**Searching over share of Cd replaced by Mg for a target band gap in CdS (zinc blende)**

At which share of Cd replaced by Mg does the band gap of CdS (zinc blende) come to 0.76 eV, within 0.10 eV? I answered this with LDA calculations in FLEUR. All structures come from an earlier relaxation with HSE06, and I used them as they were. The available settings are 0, 25, 50, 75 and 100 %. No runs are possible between or beyond these values.

The search began at 50 %, with a result of 1.84 eV. The value is too high, and one run alone does not show the direction. A second run at 75 % gave 2.44 eV.

A linear estimate from the last two runs points to about 5 %. I used 0 %, the closest available setting, and it gave 0.80 eV. Since this lies within the tolerance, no further runs were needed. The search took three runs in total.